We search 10 films with (11-20) faces for an ionisation energy of 4.1 eV, within 0.1 eV. Candidates are calculated one by one with revPBE+D3(BJ) in CP2K 2026.2. PBEsol was used for the relaxation that preceded these calculations. From earlier calculations, the candidates have these band gaps:

```
candidate	crystal structure	film	band gap (eV)
MgO(11-20)	wurtzite	9.9 Å	3.1
NaBiS2(11-20)	R-3m	8.0 Å	1.9
Al5SbAs4(11-20)	R3m	4.1 Å	1.8
ZnSiN2(11-20)	P3m1	9.1 Å	1.1
CdTe(11-20)	wurtzite	6.9 Å	2.1
LaLuCO(11-20)	R3m	5.3 Å	0.2
Li2SnN2(11-20)	P-3m1	4.9 Å	0.5
GaAlAs2(11-20)	R3m	6.0 Å	0.3
AlCuTe2(11-20)	P3m1	8.5 Å	0.9
GaIn3AsN3(11-20)	P3m1	3.6 Å	1.5
```

In films with (11-20) faces, a larger band gap tends to come with a higher ionisation energy. Earlier results show this, and it steers the next pick. CdTe(11-20) is tried first. Its ionisation energy is 5.4 eV. We need to come down, so we choose AlCuTe2(11-20), whose band gap is smaller, at 0.9 eV. This gives 5.1 eV. The result exceeds the target, so a smaller band gap is needed. LaLuCO(11-20) has 0.2 eV and gives 2.3 eV. With a straight line through the last two results, we expect the target near a band gap of 0.6 eV. We take Li2SnN2(11-20) (0.5 eV) and get 4.1 eV. The target was 4.1 eV, and this crystal meets it. We stop after four runs.